### Determination of the biaxial strain in the (0001) plane required for a given strain normal to the plane of CaZn2 (P6/mmm)

This section determines, by calculation with r2SCAN in VASP, the biaxial strain in the (0001) plane that gives CaZn2 (P6/mmm) a strain normal to the plane of 1.6 % to within 0.4 %. At settings other than -2, -1, +1 and +2 %, no runs could be done.

Starting at +2 %, one obtains -3.7 %. The current result is too low, and a crystal that is stretched in a plane usually gets thinner across it. This fixes the side on which the next setting is chosen. At -1 % the calculation gives 1.6 %. Since this value satisfies the tolerance, the search terminates after two runs.